Which of the crystals that contain silver meets the bulk modulus requirement

Which of 15 crystals that contain silver has a bulk modulus of 71 GPa, within 5 GPa? To answer this, the bulk modulus is calculated with PBEsol in VASP for one candidate after another. For each candidate, the volume per atom has been calculated before. These values are collected in the table below.

\begin{tabular}{lr}
\hline
candidate & volume per atom (Å³) \\
\hline
MnAg (CsCl type) & 15.757 \\
ScGaAg2S4 (I-42m) & 22.041 \\
Al2CuAg (P2/m) & 14.787 \\
Li2MgAg3 (P-3m1) & 16.033 \\
Na3AgBr4 (Pm-3m) & 24.806 \\
K4AgAuAs2 (C2/m) & 28.807 \\
CuAgRhIr (P3m1) & 14.008 \\
Sc4AgRh3 (Im-3m) & 16.904 \\
TiCu4Ag (F-43m) & 12.977 \\
InAg (P6/mmm) & 22.211 \\
Li5AgI6 (P31m) & 32.038 \\
Cu2AgN (P4/mmm) & 15.063 \\
AgPb (P4/nmm) & 23.182 \\
LiAgH2 (Pmn2\_1) & 10.156 \\
TaAg3 (Cu3Au type) & 17.145 \\
\hline
\end{tabular}

Earlier results for crystals that contain silver show that those with a larger volume per atom mostly have a lower bulk modulus. This guides the choice of candidates.

A first calculation for Al2CuAg gives a bulk modulus of 112 GPa.

That is too high. A candidate with a larger volume per atom is needed, so TaAg3 (17.145 Å³) comes next and gives 146 GPa.

Contrary to the rule of thumb, TaAg3 moved the result further from the target. This shows that the volume per atom is not all that matters. We continue. Since the value is too high, the next choice is Na3AgBr4, with a larger volume per atom of 24.806 Å³. The result is 29 GPa.

A straight line through the last two results puts the target at a volume per atom of about 22.056 Å³. Of the candidates left, ScGaAg2S4 comes nearest, at 22.041 Å³, and it gives 70 GPa.

The result lies within the tolerance, which makes this the crystal the search set out to find.